**Screening crystals of three elements for a target effective electron mass**

The task was to identify which of 14 crystals of three elements has an effective electron mass of 0.262 mₑ within 0.040 mₑ. The effective electron mass was computed successively for individual candidates with r2SCAN in VASP. As a starting point, the table below lists the minimum direct gap of each candidate as obtained in earlier calculations.

| candidate | structure | minimum direct gap (eV) |
|---|---|---|
| Ge8Te5Se3 | Cm | 0.55 |
| B3AsO6 | C2 | 5.48 |
| Cu2HgI4 | I-42m | 0.88 |
| Ga2Se2S | Cm | 1.18 |
| KTaO3 | Pnma | 2.23 |
| Cd5Te3Se2 | Cm | 0.96 |
| Na3VSe4 | I-43m | 0.88 |
| KBaI3 | P4/mbm | 3.90 |
| HfTiS4 | P-4m2 | 0.59 |
| Sr2CaSe3 | P-3m1 | 3.28 |
| NaBiF6 | R-3 | 3.73 |
| KNbO3 | R3m | 3.64 |
| ZrSiO4 | F-43m | 5.44 |
| GaInS2 | I222 | 0.35 |

The choice of candidates was guided by earlier results for crystals of three elements, in which a larger minimum direct gap mostly goes with a larger effective electron mass. The first candidate, B3AsO6, gives an effective electron mass of 1.251 mₑ. With the value above the target, the search moved to Cu2HgI4, a crystal with a smaller minimum direct gap (0.88 eV), which gives 0.241 mₑ. As this value matches the target within the tolerance, the search ends with this crystal, after two runs in total.